# The band gap of H11C16N3 (P-1) as the pressure is varied

At which pressure does the band gap of H11C16N3 (P-1) come to 1.83 eV, within 0.01 eV? We answered this with HLE16 calculations in VASP. We took the structures from earlier relaxations with HSE06+D3. Only 0, 1, 2, 3 and 4 GPa are available as settings for the runs.

A first calculation at 4 GPa yields 1.79 eV. Since the first run used an extreme setting and came out too low, the search could only continue in one direction. 2 GPa was next and gave 1.90 eV. A straight line through the last two runs reaches the target at about 3.3 GPa. The nearest available setting is 3 GPa, which gives 1.85 eV. No available setting reaches 1.83 eV within the tolerance. The two neighbouring settings 3 GPa and 4 GPa give results on either side of it. Of these, 3 GPa is closer, with 1.85 eV. Linear interpolation places the target at about 3.3 GPa.